The question is at which biaxial strain in the (0001) plane the volume per atom of Fe4Si3Ge (R3) reaches 11.654 Å³, within 0.030 Å³. I answered it with PBE calculations in VASP 6.6.1. For reference, the setup only allows runs at -2, -1, 0, +1 and +2 %.

The first setting tried is 0 %, which gives 11.391 Å³.

As the value is too low and stretching a crystal usually gives it more volume, the search shifts to +2 %. That run gave 11.716 Å³.

With the target bracketed by 0 % and +2 %, the next setting is +1 %, between them. That gives 11.552 Å³.

The target of 11.654 Å³ falls between the results for +1 % and +2 %, two neighbouring settings, yet neither one is close enough. +2 % comes nearest at 11.716 Å³. Interpolating linearly between them puts the target at roughly +1.6 %.